The minimum direct gap of Cd4TeSe2S (Cm) is to be brought to 0.255 eV, within 0.007 eV, by choice of the strain along [010] under uniaxial stress. Runs at several settings are calculated with PBE in VASP 6.6.1. The runs are restricted to -3, -2, -1 and 0 %.

The search is started at 0 %, where 0.408 eV results. Too high a value was returned by the first run, made at an extreme setting. This left settings on a single side, of which −1 % was taken next. It gave 0.363 eV. Linear estimation from the last two runs points to about −3.4 %, so −3 % is used as the nearest setting. This yields 0.260 eV. Since the tolerance is satisfied, the search stops at this point, after three runs.